We looked for an ionisation energy of 5.158 eV, within 0.080 eV, among 13 films that contain aluminium. One candidate at a time was calculated with LDA in VASP.

Previous calculations give the mean nearest-neighbour distance of all candidates. They are summarised in the table that follows.

| candidate | crystal structure | film | mean nearest-neighbour distance (Å) |
|---|---|---|---|
| Al3Sb2As(010) | Imm2 | 12.7 Å | 2.5159 |
| AlGa3O6(100) | – | 12 Å, Al at the surface | 1.8408 |
| InAlN2(11-20) | P3m1 | 9.8 Å | 1.9083 |
| Al3BAs4(11-20) | R3m | 7.7 Å | 2.2770 |
| La2AlGaO6(11-20) | R-3 | 8.1 Å | 1.9602 |
| Al5AsP4(11-20) | R3m | 5.8 Å | 2.3400 |
| AlN(10-10) | wurtzite | 8.0 Å | 1.8130 |
| Al3GaSbAs3(010) | Cm | 10.2 Å | 2.4496 |
| GaAlP2(11-20) | P3m1 | 9.6 Å | 2.3160 |
| GaAl3As4(010) | Cm | 8.0 Å | 2.4097 |
| AlGaPN(11-20) | P3m1 | 8.6 Å | 2.0157 |
| AlGa2Sb3(11-20) | P3m1 | 8.6 Å | 2.6223 |
| AlGaO3(001) | C2/m | 16.5 Å | 1.8298 |

Earlier results for films that contain aluminium show that those with a larger mean nearest-neighbour distance mostly have a lower ionisation energy. This trend guides the choice of candidates. Al3GaSbAs3(010) was calculated first and gave an ionisation energy of 5.258 eV. The last result exceeded the target. We therefore moved to a larger mean nearest-neighbour distance and calculated Al3Sb2As(010) (2.5159 Å), obtaining 5.088 eV. It is therefore the crystal that was looked for. The search required two runs.